Among 11 crystals that contain hafnium, I looked for one with a minimum direct gap of 2.79 eV (within 0.10 eV), calculating the candidates one after another with PBE in the unnamed plane-wave code.

From earlier calculations, the formation energy of each candidate is already known:

| candidate | structure | formation energy (eV/atom) |
|---|---|---|
| ZrHfO4 | P2/c | -3.439 |
| Hf3SnO8 | P-4m2 | -2.919 |
| ZrHf3O8 | P-4m2 | -3.401 |
| Ba2HfTiO6 | P4mm | -3.212 |
| Ba2HfTiO6 | Pmm2 | -3.207 |
| ZrHfSi2O8 | Pm | -2.925 |
| HfSi2N4 | Cc | -1.053 |
| HfPtSe2S2 | Imm2 | -0.828 |
| ZrHf2SiO8 | R3m | -2.873 |
| HfPtSi | half-Heusler | -0.994 |
| HfSi7C8 | R3m | -0.182 |

Since earlier results for crystals that contain hafnium show that a higher formation energy mostly comes with a smaller minimum direct gap, that relation is used to decide which candidate to try.

ZrHf3O8 was calculated first and gives a minimum direct gap of 4.35 eV. Being too high, this calls for a candidate with a formation energy that is higher. HfSi2N4, at -1.053 eV/atom, gives 2.04 eV. The result is too low, so a crystal whose formation energy is lower comes next. That is ZrHf2SiO8 (-2.873 eV/atom), which gives 2.48 eV. As the result lies below the target, the search continues with Ba2HfTiO6 (Pmm2), where the formation energy is lower at -3.207 eV/atom, and obtains 2.77 eV. This crystal fits the requirement, so no further candidates need to be checked.